# Reaching a wanted density in K4AgAuBi2 (C2/m): a scan of the biaxial strain in the (100) plane

At which biaxial strain in the (100) plane does the density of K4AgAuBi2 (C2/m) come to 5.21 g/cm³, within 0.01 g/cm³? This is answered with calculations using r2SCAN in VASP 6.6.1. At settings other than -1, -0.5, 0, +0.5 and +1 %, no runs could be done.

The first run, at 0 %, gives 5.15 g/cm³.
Up to this point the value was too low. It is known that stretching a crystal usually lowers its density, so the search moved to -0.5 % and obtained 5.18 g/cm³.
The last two runs give a linear estimate of about -1.00 %. The nearest setting to this is -1 %, where the result is 5.21 g/cm³.
This is within the tolerance, so the search ended after three runs.